We seek the biaxial strain in the (010) plane at which Al4SbAsP2 (Pmm2) has a mean nearest-neighbour distance of 2.3783 Å, within 0.0020 Å. The calculations use GFN1-xTB in tblite. The available settings are -3, -2, -1 and 0 %. No others can be used.

A run at 0 % comes first. It returns 2.3992 Å.

The value so far is too high. We know that stretching a crystal usually moves its atoms apart. The next setting is therefore -2 %. It gives 2.3822 Å.

The direction was right, the step too short. We go on to -3 %. The value is 2.3726 Å.

The search ends without a match. Neighbouring settings -3 % and -2 % bracket the target 2.3783 Å. Both results lie outside the tolerance. Setting -2 % comes closest, with 2.3822 Å. Interpolating between the two gives about -2.4 %.

The runs are summarized in the following table. They appear in the order in which they were carried out.

| strain (%) | mean nearest-neighbour distance (Å) |
|---|---|
| 0 | 2.3992 |
| -2 | 2.3822 |
| -3 | 2.3726 |